## Control of the work function of Sc4InN5 (C2/m) through the thickness of a film with (100) faces

Using PBEsol in VASP, we searched for the thickness of a film with (100) faces at which Sc4InN5 (C2/m) has a work function of 3.66 eV, within 0.01 eV. Only 4.6, 9.2, 13.8 and 18.4 Å are available as settings for the runs.

The first run, at 13.8 Å, gives 3.45 eV. Too low. The next run, at 18.4 Å, shows which way to go: it gives 3.39 eV. Since the result moved away from the target, we tried 4.6 Å instead. It gives 3.66 eV. This meets the target within the tolerance. The search required three runs.